The question is at which strain along [001] under uniaxial stress the mean nearest-neighbour distance of Mg3ZnO4 (P4/mmm) reaches 2.02 Å, within 0.01 Å. I answered it with LDA calculations in VASP. Runs are limited to -4.5, -3, -1.5 and 0 %, and no other settings are available.

The first setting tried is 0 %, which gives 2.08 Å. The value so far is too high. Since stretching a crystal usually moves its atoms apart, the next setting to try is -3 %, which gave 2.02 Å. Good enough, as it's inside the tolerance, and the search ends there.